**Search among crystals that contain oxygen for a set band gap**

Using VASP 6.6.1 with mBJ, we calculate the band gap of 10 crystals that contain oxygen one by one until one comes to 3.66 eV, within 0.09 eV. Before these calculations, all structures were relaxed with a different method, PBEsol.

The table below lists the mean atomic mass of each candidate, which is already known:

```
candidate,structure,mean atomic mass (u)
Sr2ZrTiO6,Pmm2,41
Li2H2SeO5,P2_1,17
HfSiGePbO8,P2,51
BaTiO3,P4mm,47
BaSrZr2O6,Imm2,50
LiInO2,P4_12_12,38
Sr3ZrTi2O9,P-3m1,40
ZrTiO4,P2/c,34
SrZrAl2O6,I-42m,33
AlGaO3,R-3c,29
```

Among crystals that contain oxygen, a higher mean atomic mass has mostly gone with a smaller band gap in earlier results, and the search uses this as a guide.

1. First, Li2H2SeO5: the result is 6.87 eV.
2. Since the value is above the target, we turn to Sr2ZrTiO6, with a higher mean atomic mass of 41 u. It returns 3.39 eV.
3. Since the value is below the target, we turn to LiInO2, with a lower mean atomic mass of 38 u. It returns 3.62 eV.

With this, the crystal that was looked for is found.